Dependence of the density of NaInS2 (R-3m) on share of In replaced by Sc

A search was made for the share of In replaced by Sc that brought the density of NaInS2 (R-3m) to 2.8 g/cm³, within 0.1 g/cm³, using calculations with PET-OMAD-S in UPET. The calculations were restricted to 0, 33.3, 66.7 and 100 %, and no other settings were available.

The first run, at 0 %, gave 4.0 g/cm³. Because the opening run sat at an extreme of the range and its result exceeded the target, the search continued from the one side left open. Setting 33.3 % was tried next and yielded 3.6 g/cm³. From a linear estimate based on the last two runs, the target was expected at about 100 %. The next run, at 100 %, gave 2.8 g/cm³. As this was within the tolerance, the search stopped at that point.